# Control of the volume per atom of ZrWMo2N4 (P-3m1) by biaxial strain in the (11-20) plane

At which biaxial strain in the (11-20) plane does the volume per atom of ZrWMo2N4 (P-3m1) reach 10.41 Å³, within 0.01 Å³? We answer this with PBE calculations in Quantum ESPRESSO. Calculations are available only at -1.5, -1, -0.5 and 0 %.

The first run, at 0 %, gives 10.61 Å³. The result so far is too high. Given that stretching a crystal usually gives it more volume, -1 % is run next and yields 10.47 Å³.

The last two results, joined by a straight line, meet the target near -1.43 %. At -1.5 %, the closest available setting, the value is 10.41 Å³. The result lies within tolerance, so the search stops after three runs.